The question here is at which biaxial strain in the (0001) plane the mean nearest-neighbour distance of Hg4Se3S (P3m1) reaches 2.582 Å, within 0.002 Å. We answer it with Stillinger-Weber calculations in LAMMPS. Keep in mind that runs are possible only at -2.4, -1.2, 0, +1.2 and +2.4 %, and at no other setting.

We begin at 0 %, which gives 2.594 Å. The value so far is too high. We know that stretching a crystal usually moves its atoms apart, so the next setting should be on the side this points to. That is -2.4 %, and it gives 2.573 Å. From the last two runs, a linear estimate says about -1.4 %. We go to -1.2 %, as close as we can get, and the result is 2.583 Å. That is within the tolerance, and the search stops after three runs.